Task: among 14 crystals that contain nitrogen, identify one whose band gap is 1.823 eV to within 0.100 eV. The band gap is obtained with PBE calculations in CP2K, one crystal at a time.

The candidates are listed below with their mean atomic mass, which is known beforehand.

| candidate | mean atomic mass (u) |
|---|---|
| Y2AlN3 (P6_3mc) | 41.1 |
| CaScTlN2 (R3m) | 63.5 |
| Zr3HfCN3 (Amm2) | 63.3 |
| Al4GaInN6 (Pm) | 31.4 |
| Nb3Ga3N8 (Pm) | 42.9 |
| AlGa4SbN6 (P3m1) | 42.6 |
| Hf4CN3 (Cmmm) | 96.0 |
| YGa2InN4 (Pmm2) | 49.9 |
| Y4AlGa3N8 (P-4) | 44.0 |
| Hf4TiCrN6 (Cmmm) | 74.8 |
| Mg2Zn2Si4P3N5 (P1) | 28.4 |
| Al3NO3 (R-3m) | 20.4 |
| Y3Ge6N11 (P4bm) | 42.8 |
| CaMgTa2N4 (I-4m2) | 60.3 |

In earlier results for crystals that contain nitrogen, the mean atomic mass and band gap mostly move in opposite directions, a higher mean atomic mass going with a smaller band gap. This shapes the choice.

Starting with Zr3HfCN3, the calculated band gap is 0.000 eV. Too low. We therefore take Al4GaInN6, whose mean atomic mass is lower (31.4 u), and obtain 2.082 eV. From the last two results, a straight line places the target at about 35.4 u in mean atomic mass. We take Y2AlN3 (41.1 u) and obtain 1.749 eV. That is close enough to the target, so this crystal is the answer.